Matching a required density within a set of crystals that contain boron

The task: among 9 crystals that contain boron, find one with a density of 4.9 g/cm³, give or take 0.2 g/cm³. Each candidate is calculated separately with PBE, using Quantum ESPRESSO. The candidates and their known mean atomic mass are as follows.

| candidate | structure | mean atomic mass (u) |
|---|---|---|
| Al3BN4 | P-43m | 18 |
| Al2BP2N | P3m1 | 23 |
| GaBSbP | Pmm2 | 58 |
| BSb | zinc blende | 66 |
| NbB | Cmcm | 52 |
| CsBe2BO3F2 | R32 | 28 |
| LaPd3B | Pm-3m | 94 |
| Li6Si2B | P-62m | 12 |
| Y2ScBN4 | I4/mmm | 36 |

Among crystals that contain boron, a higher mean atomic mass has mostly gone with a higher density in earlier results, which tells us where to look.

The first candidate is CsBe2BO3F2. Its density comes out as 3.2 g/cm³.

Since the result is too low, NbB comes next. Its mean atomic mass of 52 u is higher. The calculation gives 7.5 g/cm³.

Drawing a straight line through the last two points, we expect the target near a mean atomic mass of 37 u. The closest candidate left is Y2ScBN4, at 36 u. Its result is 4.8 g/cm³.

So this crystal is the one we were looking for.